For BaSrCaMgSi2O8 (P3m1), the strain along [0001] under uniaxial stress that gives a band gap of 4.545 eV within 0.020 eV is determined with PBE, using ABINIT. The available settings are limited to -3, -1.5, 0, +1.5 and +3 %.

The initial calculation is performed at 0 % and yields 4.743 eV. The value exceeds the target. Since the direction is not known from a single run, a second run is made at -1.5 %, giving 4.827 eV. A linear estimate from the last two runs places the target at about +3.5 %. The run is made at +3 %, the nearest available setting, and gives 4.553 eV. This is within the tolerance, and the search ends after three runs.